Tuning the uniaxial stress of Zn8Cd2TeSeS8 (Pm) by strain along [100] under uniaxial stress

We search for the strain along [100] under uniaxial stress that brings the uniaxial stress of Zn8Cd2TeSeS8 (Pm) to 0.59 GPa within 0.10 GPa, using PET-OMat-S in UPET. Runs are available at -1.5, -0.75, +0.75 and +1.5 % and at no other setting.

The search begins at -0.75 %, which gives -0.53 GPa.

The value so far is too low. Since more stretching needs more tensile stress, the search moves to +1.5 %, which gives 1.06 GPa.

From the last two runs, a linear estimate puts the target at about +0.83 %. The run at +0.75 %, the nearest available setting, returns 0.54 GPa.

This is within the tolerance, so the search ends.

We collect all runs in the following table, in the order in which they are made.

```
strain (%)  uniaxial stress (GPa)
-0.75                       -0.53
1.5                          1.06
0.75                         0.54
```